The aim is a lattice parameter c of 8.35 Å for KSb2 (C2/m), within 0.01 Å, by changing the share of K replaced by Sr. Each setting was calculated with r2SCAN, using VASP 6.6.1. Since the calculations can only be done at 0, 8.33, 16.67 and 25 %, the question really comes down to which of these settings gets closest.

The first run, at 0 %, gives 8.56 Å.
Starting at an extreme setting has a useful consequence here: the value was too high, so every remaining candidate lies on the same side. The next run used 16.67 % and returned 8.40 Å.
From the last two runs, a linear estimate gives about 21.9 %. Taking the nearest available setting, 25 %, the result is 8.35 Å.
That is within the tolerance, so the search stops here.